### Search over biaxial strain in its plane for a target density of states near the Fermi level of NiSe (single layer)

Target: density of states near the Fermi level of NiSe (single layer) equal to 1.23 states/eV per atom, within 0.01 states/eV per atom. The biaxial strain in its plane needed is found from revPBE calculations in VASP 6.6.1. Runs are possible only at the following settings: 0, +1, +2 and +4 %.

A first run at +2 % gives 1.19 states/eV per atom.

Below target. To learn the direction, +1 % is tried next: 1.23 states/eV per atom.

This is within the tolerance, and the search ends.